Matching a target density in TaSbO5 (Cmcm) by varying the pressure

This search looks for the pressure that brings the density of TaSbO5 (Cmcm) to 4.909 g/cm³, with a tolerance of 0.020 g/cm³, using PBE calculations run in VASP 6.6.1. The available settings for this search are 0, 1.5, 3, 4.5 and 6 GPa, so the answer has to be taken from these alone.

The initial setting is 0 GPa, and it gives 4.827 g/cm³. Because pressure raises the density, a result that is too low tells us which side of the range to try next. We therefore choose 1.5 GPa and obtain 4.922 g/cm³. The search is therefore complete after two runs.